# Crystals of three elements screened by median optical transition energy

Here we search 8 crystals of three elements for a median optical transition energy of 5.370 eV. The tolerance is 0.200 eV. We calculate one candidate after the other with LAK in VASP 6.6.1.

We already know the band gap of each candidate from earlier calculations:

| candidate | band gap (eV) |
|---|---|
| Mg2PN3 (Cmc2_1) | 4.7 |
| CuInS2 (P-4m2) | 0.5 |
| Mg4SeO3 (Pm-3m) | 4.2 |
| CdGeP2 (I-42d) | 1.4 |
| YCuS2 (P-4m2) | 1.8 |
| Mg4Se3O (Pm-3m) | 2.2 |
| ZnGeO3 (R3c) | 2.5 |
| SrTiO3 (cubic perovskite) | 2.4 |

We can lean on earlier results for crystals of three elements. In those, crystals with a larger band gap mostly had a higher median optical transition energy. The choice follows this trend. Our first calculation is for Mg4Se3O. It gives 7.191 eV. That is too high. So next we pick a crystal with a smaller band gap: CdGeP2, at 1.4 eV. It gives 4.373 eV. The linear estimate from the last two results is a band gap of about 1.7 eV. YCuS2, at 1.8 eV, is the nearest one left. Its result is 5.506 eV. That is close enough to 5.370 eV. This crystal is the one we wanted.